For MgZnSn2O6 (R3), we searched for the biaxial strain in the (0001) plane that brings the mean nearest-neighbour distance to 2.0367 Å, allowing a deviation of 0.0020 Å, using rigid-ion Morse as implemented in LAMMPS 22 Jul 2025. Runs are available at -2, -1, 0, +1 and +2 % and at no other settings.

Our first calculation was done at 0 %. It yields 2.0168 Å.

The value so far is too low. Since stretching a crystal usually moves its atoms apart, the next run moved to +1 %, which gave 2.0263 Å.

From a straight line through the last pair of results, the target should be reached near +2.1 %. The nearest setting available to us is +2 %, and it yields 2.0363 Å.

This meets the target of 2.0367 Å within the tolerance, which concludes the search.